We search 14 crystals of three elements for one with a density of 3.39 g/cm³. A deviation of up to 0.20 g/cm³ is accepted. Each candidate is calculated in turn with PBE in VASP. The mean atomic mass of all candidates is already available. It is listed below.

```json
[
  {"candidate": "Si2GeC3", "structure": "P6/mmm", "mean atomic mass (u)": 27.5},
  {"candidate": "BaTiO3", "structure": "Cm", "mean atomic mass (u)": 46.6},
  {"candidate": "NdPbI4", "structure": "P4/mmm", "mean atomic mass (u)": 143.2},
  {"candidate": "Tm3BF", "structure": "Pmm2", "mean atomic mass (u)": 107.3},
  {"candidate": "Hf2SiO6", "structure": "C222", "mean atomic mass (u)": 53.5},
  {"candidate": "Rb2ZrH4", "structure": "P6/mmm", "mean atomic mass (u)": 38.0},
  {"candidate": "ScGa5S", "structure": "Cmmm", "mean atomic mass (u)": 60.8},
  {"candidate": "Nd3Si2I", "structure": "Cmmm", "mean atomic mass (u)": 102.6},
  {"candidate": "YNbN2", "structure": "P4/mmm", "mean atomic mass (u)": 52.5},
  {"candidate": "Al3WO2", "structure": "P-3m1", "mean atomic mass (u)": 49.5},
  {"candidate": "PtMo2Te2", "structure": "P4/mbm", "mean atomic mass (u)": 128.4},
  {"candidate": "Cd3TeSe2", "structure": "P1", "mean atomic mass (u)": 103.8},
  {"candidate": "ScB2P3", "structure": "Cmc2_1", "mean atomic mass (u)": 26.6},
  {"candidate": "Zr2SbH", "structure": "P-6m2", "mean atomic mass (u)": 76.3}
]
```

We use a rule from earlier results for crystals of three elements. In these crystals, the density mostly rises with the mean atomic mass. So a higher mean atomic mass points to a higher density. The first crystal tried is BaTiO3. The result is 5.72 g/cm³. The value is too high. We therefore choose a crystal with a lower mean atomic mass. That crystal is ScB2P3, with 26.6 u. It gives 2.96 g/cm³. The last two results define a straight line. That line reaches the target at a mean atomic mass of about 29.7 u. Of the candidates left, Si2GeC3 is nearest (27.5 u). It yields 2.45 g/cm³. Against the rule of thumb, Si2GeC3 moved the value away from the target. The mean atomic mass is therefore not the only thing that matters. The search proceeds. Since the result is too low, the next candidate has a higher mean atomic mass. It is Rb2ZrH4, whose mean atomic mass is 38.0 u. The calculation gives 3.46 g/cm³. This is within the tolerance of the target. This crystal is the one we were looking for.